## Searching crystals that contain boron for a target minimum direct gap

Here the aim was a minimum direct gap of 1.58 eV, within 0.30 eV, among 13 crystals that contain boron. Each candidate was calculated in turn at the PBEsol level in the unnamed code. The mean nearest-neighbour distance of each candidate, known from earlier calculations, is listed in the following table.

| candidate | structure | mean nearest-neighbour distance (Å) |
|---|---|---|
| Ga7BAs8 | Pm | 2.3264 |
| Sc4InBAs6 | P3m1 | 2.5037 |
| AuBS2 | I-42d | 2.0748 |
| Al2GaB3N6 | P3m1 | 1.6588 |
| LiBF4 | Cmcm | 1.4962 |
| BN | wurtzite | 1.5591 |
| BaAlBO3F2 | P-62c | 1.7300 |
| Sr2MgB2S6 | C2/m | 2.0922 |
| Al2GaB2As5 | Imm2 | 2.2810 |
| BaGaBO3F2 | P-62c | 1.7674 |
| ScGa2B3N6 | Cm | 1.6644 |
| GaCu2BSe4 | I-4 | 2.1981 |
| K2InBO4 | F-43m | 1.9974 |

Earlier results for crystals that contain boron show that those with a larger mean nearest-neighbour distance mostly have a smaller minimum direct gap, and this trend guided the choice of candidates.

We began with ScGa2B3N6, whose minimum direct gap comes out as 2.72 eV. With the value above the target, we turned to BaGaBO3F2, whose mean nearest-neighbour distance is larger at 1.7674 Å, giving 5.44 eV. Moving away from the target, the result of BaGaBO3F2 shows that the mean nearest-neighbour distance is not the only relevant factor. We continued with further candidates. Next, GaCu2BSe4 was chosen for its larger mean nearest-neighbour distance of 2.1981 Å, since the previous value was too high. It yields 0.91 eV. Assuming a linear relation between the last two points, the target corresponds to a mean nearest-neighbour distance of roughly 2.1344 Å. Among the candidates left, Sr2MgB2S6 is closest at 2.0922 Å, and it yields 1.64 eV. Accordingly, this is the crystal being sought, found after four runs.